### Share of Hg replaced by Pb and the density of HgS (zinc blende)

We seek the share of Hg replaced by Pb at which HgS (zinc blende) has a density of 6.4 g/cm³, within 0.1 g/cm³. The answer comes from PET-MAD-S 1.6 calculations in UPET. Only the settings 0, 25, 50, 75 and 100 % are available for runs.

We start at 75 %. The result is 6.0 g/cm³.

This lies below the target. To learn which way to go, a second run follows at 50 %. It yields 6.4 g/cm³. This matches the target within the tolerance, so the search ends after two runs.